A crystal with a target change in volume per atom among point defects in crystals that contain sulfur

Among 14 point defects in crystals that contain sulfur, a crystal with a change in volume per atom of -2.195 % is sought, with a tolerance of 0.100 %. Each candidate is calculated in turn, using PBE+D3(BJ) in GPAW 26.7.0. Earlier calculations provide the distance to the site's neighbours of the candidates. The following table summarises them.

```
candidate  crystal structure                                                              defect  mean distance to neighbours (Å)
HfTiS4                 P-3m1                                          Bi-doped, cell of 24 atoms                           2.9611
ZrHfNbS6                  Cm                                                             16.7% P                           2.5213
W4Se5S3                 P3m1                                          Ta-doped, cell of 36 atoms                           2.5554
MoS2                P6_3/mmc                                                             6.25% P                           2.4121
HfSeS                     Pm                                                            12.5% As                           2.6792
TaMoSe3S                P3m1                    8.33% As, +1% biaxial strain in the (0001) plane                           2.6125
TaWSe2S2                P3m1                                          Br-doped, cell of 24 atoms                           2.6684
MoSnS4                 P-6m2                                          Cu-doped, cell of 24 atoms                           2.4261
ZrHfSe2S2                 Pm                                          Br-doped, cell of 24 atoms                           2.8049
NbMoSeS3                P3m1                                          Cl-doped, cell of 24 atoms                           2.5249
Mo4TeS7                   Pm                                                            12.5% Re                           2.4939
Ga4Te2SeS               P3m1                                          Ge-doped, cell of 32 atoms                           2.5194
HfS2               CdI2 type  Sc-doped, +3% biaxial strain in the (0001) plane, cell of 27 atoms                           2.5864
TaNbS4              P6_3/mmc                                                            4.17% As                           2.5984
```

Among point defects in crystals that contain sulfur, a larger distance to the site's neighbours mostly goes with a larger change in volume per atom, as earlier results show. The search uses this to choose the next candidate.

Beginning with Br-doped ZrHfSe2S2, the calculated change in volume per atom is 0.142 %. The result is above the target. The next candidate, Sc-doped HfS2, has a smaller distance to the site's neighbours of 2.5864 Å and gives -2.161 %. This value is within the tolerance. The search thus ends after two runs with this crystal.